The target is an ionisation energy of 5.1 eV, within 0.1 eV, among 11 films with (100) faces. Each candidate is calculated in turn with PBE, using GPAW 26.7.0. The geometries used here come from an earlier relaxation with PBEsol.

From earlier calculations, the band gap of every candidate is already known:

```
candidate,crystal structure,film,band gap (eV)
ZrO2(100),P4_2/nmc,14.3 Å,3.287
Cd5SeS4(100),Imm2,6.2 Å,1.784
ZnCdHgTe3(100),Imm2,9.0 Å,1.166
AlIn4Sb5(100),Imm2,9.1 Å,0.814
Hf3Ti2O10(100),–,"9 Å, Ti at the surface",1.576
Al3In2P5(100),Imm2,6.0 Å,0.523
AlGa2InO6(100),–,"12 Å, In at the surface",2.436
NbNO(100),I4_1md,3.9 Å,1.878
Te8Se(100),C2,11.1 Å,0.596
OsSbSe(100),P2_1/c,11.7 Å,0.161
Ga3AsP2(100),I-4m2,5.8 Å,0.264
```

Within films with (100) faces, earlier results link a larger band gap to a higher ionisation energy in most cases, which guides the choice of candidates.

Cd5SeS4(100) comes first. Its ionisation energy is 5.8 eV. Too high a value calls for a smaller band gap. The candidate AlIn4Sb5(100), with 0.814 eV, is calculated next and gives 4.5 eV. The last two points, taken on a straight line, suggest a band gap of about 1.262 eV. The best remaining match is ZnCdHgTe3(100), with 1.166 eV, and its result is 5.0 eV. The answer is ZnCdHgTe3(100), whose result of 5.0 eV meets the target after three runs.